The goal is a volume per atom of 11.431 Å³ for SrCaTi2O6 (Cmmm), within 0.030 Å³. We look for the biaxial strain in the (001) plane that gives it. The runs use r2SCAN in the unnamed code. Nothing between the listed points is computed. The available settings are -2, -1, 0, +1 and +2 %.

The first run is at 0 %. It gives 11.599 Å³. The value came out too high. What we know is that stretching a crystal usually gives it more volume. So -1 % is the sensible next step. It gives 11.451 Å³. This is close enough to 11.431 Å³. We are done, after two runs.